There are 14 crystals of space group Cmmm to choose from. The aim is a density of states near the Fermi level of 1.67 states/eV per atom, within 0.05 states/eV per atom. Candidates are calculated one after the other with LDA in SIESTA 5.4.2. The geometries come from an earlier relaxation with PBEsol, a separate method. Before the search, the mean atomic mass is known for all candidates. Here are the values.

| candidate | mean atomic mass (u) |
|---|---|
| NbCrS4 | 46 |
| TiNbGe2 | 72 |
| YRhRu2Si2 | 75 |
| Ni2PdPt | 105 |
| MnFePdPt | 103 |
| Fe2PdPt | 103 |
| NbWSe4 | 99 |
| RhIrO4 | 60 |
| TiAl2 | 34 |
| VMnO4 | 28 |
| Hf2TiTaN4 | 80 |
| SrCu2O3 | 44 |
| Co5Ir | 81 |
| Co3Ir | 92 |

Earlier results for crystals of space group Cmmm show a pattern. Those with a higher mean atomic mass mostly have a higher density of states near the Fermi level. This guides our choice among them. The search begins with MnFePdPt, which gives 1.06 states/eV per atom. This is below the target. A higher mean atomic mass should help. Ni2PdPt has a mean atomic mass of 105 u, and its result is 1.66 states/eV per atom. This value is close enough to 1.67 states/eV per atom. The search is complete after two runs.